Objective: find the biaxial strain in its plane at which the film height of Ga3TeSeS (single layer) reaches 5.200 Å within 0.005 Å. Each run is an r2SCAN calculation in VASP. Runs are available only at the following settings: 0, +0.75, +1.5 and +3 %.

At +3 %, the calculated value is 5.094 Å.

The first run used a setting at one end of the available range and gave a value below the target. Only settings on one side remain. The next run uses +1.5 % and gives 5.148 Å.

Assuming a linear dependence between the last two runs gives +0.06 %. The closest setting available, 0 %, yields 5.203 Å.

The result agrees with the target of 5.200 Å within the tolerance. The search is complete after three runs.